Calculations with PET-OMat-S in UPET were used to determine at which biaxial strain in the (001) plane the density of Ga3AlN4 (P-43m) comes to 5.19 g/cm³, within 0.01 g/cm³. Runs are available at -2, -1, 0, +1 and +2 % and at no other settings, which means the setting in question can only be one of these.

At −1 %, the first value obtained is 5.34 g/cm³.
It is known that stretching a crystal usually lowers its density. With the current value too high, this pointed the search toward +1 %, and the run there gave 5.24 g/cm³.
A linear estimate from the last two results places the target near +2.0 %. The closest setting available is +2 %, where the value is 5.19 g/cm³.
Since the value is within the tolerance, the search ends at this run, having used three runs in total.